One candidate at a time, PBEsol calculations in the unnamed code give the maximum zone-centre phonon frequency without LO shift of 9 crystals that contain phosphorus, until one reaches 326 cm⁻¹ within 20 cm⁻¹. Earlier calculations give the bulk modulus of each candidate, listed below.

| candidate | structure | bulk modulus (GPa) |
|---|---|---|
| GaBP2 | P3m1 | 110 |
| ZrTiCo2P2 | P-4m2 | 190 |
| Al3GaInP5 | R3m | 82 |
| Sc2PC2 | I4/mmm | 154 |
| Al5InPN5 | P3m1 | 153 |
| Sr2Au2AsP | P-6m2 | 68 |
| MgPbAsP | I2_12_12_1 | 49 |
| Al2GaB3P6 | P3m1 | 110 |
| Al5SbAs3P | R3m | 70 |

In crystals that contain phosphorus, the maximum zone-centre phonon frequency without LO shift is mostly higher when the bulk modulus is higher, as earlier results show. The search uses this trend to pick candidates. The first candidate is GaBP2, with a maximum zone-centre phonon frequency without LO shift of 727 cm⁻¹. The result lies above the target. Next is MgPbAsP, whose bulk modulus of 49 GPa is lower, and the calculation gives 336 cm⁻¹. The result is close enough to the target, and the search stops at this crystal.